Finding a target ionisation energy among films that contain oxygen

We looked for a crystal among 13 films that contain oxygen whose ionisation energy is 7.3 eV, within 0.1 eV, calculating one candidate at a time using LDA in CP2K.

The mean nearest-neighbour distance of each candidate is known from earlier calculations and listed below.

| candidate | crystal structure | film | mean nearest-neighbour distance (Å) |
|---|---|---|---|
| ScZnAlO4(11-20) | R3m | 6.5 Å | 1.86 |
| SnSiO4(100) | Pmn2_1 | 4.4 Å | 1.72 |
| SnSO(001) | P2_13 | 11.5 Å | 2.15 |
| SiO2(100) | – | 8 Å, O at the surface | 1.61 |
| Ti3SeO5(001) | – | 14 Å, Se at the surface | 1.88 |
| BSbO4(100) | I-4 | 9.6 Å | 1.52 |
| CaSO4(100) | Cmcm | 10.5 Å | 1.62 |
| AlGaCu2O4(10-10) | P-3m1 | 7.6 Å | 1.85 |
| SiGeO4(100) | P-42_1m | 4.3 Å | 1.72 |
| TiSiO4(100) | Cmmm | 12.6 Å | 1.77 |
| MgSnO3(0001) | R-3 | 18.8 Å | 2.00 |
| ScAl5O9(0001) | – | 13 Å, Sc at the surface | 1.84 |
| CdGeO3(11-20) | R-3c | 7.9 Å | 1.91 |

Earlier data on films that contain oxygen point the way here. Those with a larger mean nearest-neighbour distance mostly show a lower ionisation energy.

1. Starting with SnSO(001), the calculated ionisation energy is 6.4 eV.
2. Since the value is too low, the next candidate should have a smaller mean nearest-neighbour distance. That is MgSnO3(0001), at 2.00 Å, and it yields 6.2 eV.
3. Contrary to the rule of thumb, MgSnO3(0001) took the value further from the target. The mean nearest-neighbour distance is evidently not the only factor, so the search carries on. Since the value is too low, the next candidate should have a smaller mean nearest-neighbour distance. That is Ti3SeO5(001), at 1.88 Å, and it yields 6.7 eV.
4. Below the target, so the search turns to a smaller mean nearest-neighbour distance. For AlGaCu2O4(10-10), with a mean nearest-neighbour distance of 1.85 Å, the result is 5.3 eV.
5. Here AlGaCu2O4(10-10) moved the result away from the target, against expectation from the rule of thumb. The mean nearest-neighbour distance alone does not settle it, and we go on. Since the value is too low, the next candidate should have a smaller mean nearest-neighbour distance. That is SiO2(100), at 1.61 Å, and it yields 8.7 eV.
6. Above the target, so the search turns to a larger mean nearest-neighbour distance. For SnSiO4(100), with a mean nearest-neighbour distance of 1.72 Å, the result is 7.2 eV.

So this is the crystal we were after, and no further candidates need checking.